**Search among crystals of four elements for a crystal with the wanted effective hole mass**

Candidates come from a set of 10 crystals of four elements, and rev-vdW-DF2 calculations in CP2K give the effective hole mass of each in turn until one reaches 1.6 mₑ, within 0.1 mₑ. The crystal structures come from a prior relaxation with r2SCAN.

Earlier calculations provide the following values of the minimum direct gap for the candidates.

```
candidate    structure  minimum direct gap (eV)
Sc3AlInN5          R3m                     1.62
ZnSiPbSe4          I-4                     1.35
NaLiSn4Cl10       I422                     2.88
ZnGePbSe4          I-4                     1.04
AlGaInP3            Cm                     1.56
Ba2ZrSnO6        Fm-3m                     4.10
Zr2HfTiO8        I-42m                     3.56
BaTiAg2S4         I222                     0.35
Ba2ScNbO6       P4/mmm                     0.72
CsLuBr2Cl2         R3m                     4.32
```

Among crystals of four elements, a larger minimum direct gap mostly goes with a larger effective hole mass, according to earlier results. The search uses this to choose among the candidates.

The first candidate is ZnSiPbSe4, with an effective hole mass of 0.7 mₑ.

The result lies below the target. We move to a larger minimum direct gap and take Zr2HfTiO8 (3.56 eV), which yields 1.6 mₑ.

The search therefore ends with this crystal as the one sought.